**Target mean nearest-neighbour distance within crystals of three elements**

Calculations with MACE-MPA-0+D3(BJ) in MACE, one candidate at a time, look for a mean nearest-neighbour distance of 1.9025 Å within 0.0500 Å among 13 crystals of three elements. Known mean atomic mass of each candidate:

| candidate | mean atomic mass (u) |
|---|---|
| SiCO4 (P-3m1) | 17 |
| Sn2SeS3 (P-3m1) | 69 |
| Bi4Te3S3 (R3m) | 131 |
| LiAlS2 (P-4m2) | 25 |
| Y2Si2O7 (P2_1/c) | 31 |
| Mg3ZnO4 (P3m1) | 25 |
| LiPSe2 (Cm) | 49 |
| Si2GeO6 (C222) | 25 |
| NbCu3Te4 (P-43m) | 99 |
| Ti3SnO8 (Immm) | 33 |
| NbAlO4 (P-4m2) | 31 |
| Ag2IBr (P4mm) | 106 |
| Ta3VO10 (Pm) | 54 |

The search is guided by earlier results for crystals of three elements: where the mean atomic mass is higher, the mean nearest-neighbour distance is mostly larger as well.

Starting with NbCu3Te4: mean nearest-neighbour distance 2.5993 Å. The result is too high, which points to a lower mean atomic mass. The next candidate is therefore Ta3VO10, with a mean atomic mass of 54 u, and it gives 1.9116 Å. This crystal is the one looked for, and the search ends here.